This search determines the biaxial strain in the (001) plane that gives Ba2AgSb (Heusler) a mean nearest-neighbour distance of 3.61 Å within 0.01 Å. Each run is a PBEsol calculation in VASP. Results can be obtained for -1.5, 0, +1.5 and +3 %, and for no setting in between or beyond.

Starting at 0 %, the result is 3.55 Å. The last result is too low. Given that stretching a crystal usually moves its atoms apart, the search moves to +1.5 %. This setting yields 3.58 Å. The linear estimate from the last two runs is about +3.0 %. The closest setting that can be run is +3 %, and it gives 3.61 Å. With this result the target of 3.61 Å is met within the tolerance, after three runs in total.

The table lists the runs above in the sequence in which they were made.

```
strain (%)  mean nearest-neighbour distance (Å)
0                                          3.55
1.5                                        3.58
3                                          3.61
```